The goal is to find the pressure at which the band gap for RbAgI2 (P-3m1) comes to 2.247 eV, within 0.010 eV. I ran PBEsol calculations in VASP at several settings. Keep in mind that runs are only possible at 0, 1, 2, 3 and 4 GPa, so the answer has to be one of those settings.

I started at 0 GPa and got 2.087 eV. Since the first run used an extreme setting and its value was too low, the search can only move one way from there. The next run, with 1 GPa, gave 2.148 eV. Drawing a straight line through the last two results puts the target at roughly 2.6 GPa. The closest available setting, 3 GPa, gives 2.249 eV. That sits within the tolerance of the target, so no further runs are needed. Total: three runs.